### A target band gap among crystals of space group I-4

The target is a band gap of 3.82 eV, with a tolerance of 0.20 eV, and the candidates are 13 crystals of space group I-4. Their band gap is calculated one by one with PBEsol in SIESTA 5.4.2. Before these calculations, the structures were relaxed with a different method, r2SCAN.

The table below lists the candidates together with their mean atomic mass, which is already known.

| candidate | mean atomic mass (u) |
|---|---|
| CuAgHgSnTe4 | 125.14 |
| ZrHfGe2O8 | 45.25 |
| Hf2SiGeO8 | 48.81 |
| Sc2TaNbO8 | 40.98 |
| CuAg2AsS4 | 60.31 |
| SrCaGaSbO6 | 41.52 |
| BaCaZrHfO6 | 54.31 |
| In2HgS4 | 79.78 |
| SrCaNbGaO6 | 38.63 |
| CdCu2SiS4 | 49.48 |
| AlGaAg2Se4 | 78.54 |
| Al2HgS4 | 54.68 |
| SrCaTaGaO6 | 47.44 |

Among crystals of space group I-4, earlier results show that those with a higher mean atomic mass mostly have a smaller band gap. This trend guided the choice of candidates.

Starting with SrCaTaGaO6, the calculated band gap is 4.15 eV. As this is above the target, the next candidate is BaCaZrHfO6, whose mean atomic mass of 54.31 u is higher. Its calculation yields 3.77 eV. This value meets the target within the tolerance, so this crystal is the one being looked for.